# Finding a crystal among films that contain aluminium that has the wanted electron affinity

To find an electron affinity of 2.57 eV within 0.04 eV among 14 films that contain aluminium, we calculated the candidates one at a time with r2SCAN in GPAW 26.7.0. All geometries were relaxed with PBEsol first, and the values here were calculated on those. From earlier calculations, the candidates have the following values of band gap:

```
candidate            crystal structure                    film  band gap (eV)
AlGaCu2O4(10-10)                 P-3m1                   7.6 Å          1.157
Al2GaSb3(11-20)                      –  9 Å, Sb at the surface          0.899
AlGa2P3(100)                     I-4m2                   7.7 Å          1.561
AlN(10-10)                    wurtzite                  16.2 Å          3.288
Al2Ga4Sb3As3(11-20)                  –  8 Å, Sb at the surface          0.737
GaAlN2(11-20)                     P3m1                   7.9 Å          2.661
Al2GaP3(010)                      Imm2                  11.6 Å          1.548
Al2AsP(11-20)                      R3m                   7.9 Å          1.550
Al2In3As5(100)                    Imm2                   4.2 Å          1.925
AlGaInAs3(010)                      Cm                   8.2 Å          1.405
AlGa3As2P2(010)                     Cm                   9.8 Å          1.137
GaAlAs2(11-20)                     R3m                   6.0 Å          0.503
Al2GaInP4(010)                      Cm                   7.9 Å          1.671
AlIn2SbAs2(010)                   Imm2                   8.7 Å          0.959
```

Since earlier results for films that contain aluminium show a larger band gap mostly going with a smaller electron affinity, the search follows that pattern when choosing candidates.

We start with GaAlN2(11-20), which gives 3.27 eV. That is too high, so next comes a crystal with a larger band gap: AlN(10-10), at 3.288 eV. It gives 2.57 eV. This crystal is the one we were after, and the search ends.